Our question: which of 10 crystals of space group P4/mbm has a mean nearest-neighbour distance of 2.847 Å, within 0.040 Å? We calculate the mean nearest-neighbour distance for one candidate at a time, with PBEsol in VASP 6.6.1.

The table below lists the mean atomic mass of each candidate. These values are already known.

```
candidate  mean atomic mass (u)
WTeO6                     50.93
CrTeO6                    34.45
CrWO6                     41.48
LiLa2Rh2                  98.12
SrTiO3                    36.70
Y2Pd2Pb                  119.57
TiNb2Si2                  57.97
MnMo2B2                   53.69
MoTeO6                    39.94
Zr3Ga2                    82.62
```

Among crystals of space group P4/mbm, a higher mean atomic mass mostly goes with a larger mean nearest-neighbour distance. This guides our choice.

Candidate one is SrTiO3, with a result of 2.107 Å. Since the value is too low, a crystal with a higher mean atomic mass is chosen next. This is Zr3Ga2, with 82.62 u, and it gives 2.689 Å. A linear estimate from the last two results points to a mean atomic mass near 95.09 u. The closest remaining candidate is LiLa2Rh2, with 98.12 u. Its result is 2.883 Å. So this is the crystal that matches the target of 2.847 Å. The search ends.